In this section, 14 crystals of space group R-3m were searched for one with a volume per atom of 34.4 Å³ to within 1.0 Å³. The runs were made one after another with MACE-MPA-0 in MACE. The mean atomic mass of each candidate was already known and is listed in the following table.

| candidate | mean atomic mass (u) |
|---|---|
| ZnCu | 64.46 |
| K4ZnAs2 | 53.09 |
| LiAsO2 | 28.46 |
| Zn2HgO3 | 63.22 |
| Cu3Rh | 73.39 |
| Mo2N | 68.64 |
| Sn5Te2Se3 | 108.57 |
| NaSn2As2 | 82.05 |
| Sr2HgB2O6 | 44.86 |
| Al2RuB6 | 24.43 |
| GePb4 | 180.29 |
| Cu3Ag3Sn2 | 93.96 |
| In4AsP3 | 78.39 |
| Hg2SeS | 128.05 |

Earlier results for crystals of space group R-3m had shown that those with a higher mean atomic mass mostly had a larger volume per atom, and this guided the choice.

1. The first crystal calculated was Zn2HgO3. Its volume per atom came out at 12.7 Å³.
2. Since the result was too low, the search moved to Hg2SeS, a crystal with a higher mean atomic mass of 128.05 u. Its value was 23.3 Å³.
3. As the value was below the target, GePb4 was calculated next, having a higher mean atomic mass, 180.29 u. It gave 38.1 Å³.

The search concluded after three runs without identifying the crystal. The interval from 128.05 u to 180.29 u was where its mean atomic mass should have fallen, as judged from the results and the rule that had directed the search. None of the untried candidates had a value in that range. The closest value recorded was 38.1 Å³, belonging to GePb4.